### Choice of share of Sn replaced by Nb for a target work function in SnS2 (single layer)

Problem: at which share of Sn replaced by Nb does the work function of SnS2 (single layer) reach 5.530 eV, within 0.030 eV? Calculations with PBE in SIESTA answer this. Runs can be carried out at 25, 50, 75 and 100 % and at no other setting.

The first run, at 100 %, gives 5.428 eV. The first run used a setting at one end of the range, and its value was too low. Only settings on one side remain, so the next run uses 50 %. It gives 5.803 eV. A straight line through the last two runs reaches the target at about 86 %. The nearest available setting is 75 %, which gives 5.527 eV. The result lies within the tolerance, and the search stops here, after three runs.